**Search among crystals of space group Cmmm by band gap**

Calculations with HSE06@PBE in GPAW are made, candidate by candidate, to find which of 11 crystals of space group Cmmm reaches a band gap of 3.6 eV within 0.2 eV. The geometries used here were obtained from an earlier relaxation with PBEsol. Values of mean atomic mass, already known, are tabulated for the candidates below.

```
candidate  mean atomic mass (u)
TlBiBr4                     122
TlBiI4                      153
Mg2AlTlI8                   108
MgZnF4                       28
Ca3CdO4                      37
TlBiCl4                      93
YTlBr4                      102
MgCdF4                       35
LaNbO4                       49
ZnCd3S4                      66
Mg5ZnSe6                     55
```

For crystals of space group Cmmm, earlier results indicate that the band gap is mostly smaller where the mean atomic mass is higher. Candidates are chosen accordingly.

A value of 1.5 eV is calculated for the first candidate, Mg5ZnSe6. With the result too low, MgZnF4 is calculated next, as its mean atomic mass of 28 u is lower. The value obtained is 7.5 eV. The last two results, joined by a straight line, point to a mean atomic mass of about 46 u. The candidate LaNbO4, with 49 u, lies closest and gives 3.9 eV. No crystal was found. The mean atomic mass sought was narrowed to the range from 49 u to 55 u by the results and the guiding rule, and no untried candidate falls within it. The closest value, 3.9 eV, was recorded for LaNbO4.